Which of 12 crystals that contain zirconium has an effective electron mass of 0.75 mₑ, within 0.04 mₑ? The effective electron mass is calculated for one candidate at a time with PBE in GPAW. Prior to these calculations, the structures were relaxed with PBEsol.

Values of the band gap are already available for all candidates from earlier calculations and are summarized in the following table.

```
candidate,structure,band gap (eV)
ZrSi5N8,Pm,2.7
Sr2ZrPbO6,I4/m,2.4
Ba2ZrSnO6,P4/mmm,2.4
Ba2ZrTiO6,Fm-3m,2.4
ZrZnAl2N4,Pm,2.5
Zr2HfO6,C2,4.6
ZrSnPb2O6,Fm-3m,2.5
SrZrAl2O6,R32,3.6
Ca2ZrTiO6,P4mm,3.1
ZrHf3O8,Amm2,4.4
Zr2HfTiO8,I-4,3.4
ZrGeO4,Cmmm,1.4
```

Earlier results for crystals that contain zirconium show that those with a larger band gap mostly have a larger effective electron mass. This tendency guides the choice among the candidates. A first calculation for Sr2ZrPbO6 yields 0.39 mₑ. Since the result is too low, the next candidate should have a larger band gap. We choose Ca2ZrTiO6, with 3.1 eV, and obtain 0.78 mₑ. This crystal is therefore the one that was sought, and the search ends after two runs.